## Target minimum optical phonon frequency among crystals that contain aluminium

Among 15 crystals that contain aluminium, one with a minimum optical phonon frequency of 127 cm⁻¹ ± 4 cm⁻¹ is to be found. PET-OMat-S calculations in UPET are made for one candidate at a time.

From earlier calculations, the following values of bulk modulus are available for the candidates:

```
candidate   structure  bulk modulus (GPa)
Al3NiCu2       P4/mmm                 132
LaAlGa          P-6m2                  63
MgZr4AlC2       P-6m2                  96
Al3CoNiCu        P4mm                 145
AlCo2Cu        P4/mmm                 166
Mn4AlInC2       P-6m2                 154
AlGa7Pt4         Amm2                  97
Al3Ga2As4P        R3m                  67
TiAl2Pt3        P-3m1                 176
ZnAl3Co12      P4/mmm                 173
HfAlSiC           R3m                 142
Zr2ZnAl2Ni       C2/m                 113
Ta2NbAl9         Fmmm                 128
Y2AlGaP4           Cm                  43
Al4NiRhRu2       R-3m                 187
```

Previous calculations on crystals that contain aluminium mostly show a higher minimum optical phonon frequency for those with a higher bulk modulus. The search was guided accordingly.

For Zr2ZnAl2Ni, the first candidate, a minimum optical phonon frequency of 92 cm⁻¹ is calculated.

The value lies below the target, and a candidate with a higher bulk modulus is taken: Al3CoNiCu (145 GPa), which gives 127 cm⁻¹.

The target of 127 cm⁻¹ is met within the tolerance, so this crystal is the one that was looked for.